Among 13 crystals that contain niobium, we want one whose minimum direct gap comes to 3.35 eV, within 0.09 eV. The calculations use PBE0@PBE in GPAW, one candidate at a time. Before these calculations, the crystal structures had been relaxed with a different method, PBEsol. The table below lists the mean atomic mass of each candidate, which we already know.

```
candidate      structure  mean atomic mass (u)
KCaZrNbO6          F-43m                 35.93
Na2TaNbO6         P4/mmm                 41.58
Ba2NbBiO6           Pmm2                 67.25
LiNbBr6              R-3                 72.41
NbAlPb2O6         P4/mmm                 63.03
K2NbSbO6            Pmm2                 38.89
Li4TaNb2BiO12         R3                 39.77
Sr2NbBiO6           Pmm2                 57.31
Li6NbAsO8             P2                 21.09
CsLiNb2O6            R32                 42.17
K3TaNb2O9             Cm                 41.87
Rb2TaNbO6           Pmm2                 54.08
LuNbO4             P-4m2                 55.31
```

For crystals that contain niobium, a higher mean atomic mass mostly goes with a smaller minimum direct gap, as earlier results show. That helps us decide which candidate to try. We begin with K3TaNb2O9, and the result is 4.88 eV. We are above the target, which points to a higher mean atomic mass. The next candidate is Ba2NbBiO6, with a mean atomic mass of 67.25 u, and it gives 4.08 eV. That is too high, so next we try a crystal with a higher mean atomic mass: LiNbBr6, whose mean atomic mass is 72.41 u. It gives 3.33 eV. So this is the crystal we were looking for, and the search stops here after three runs.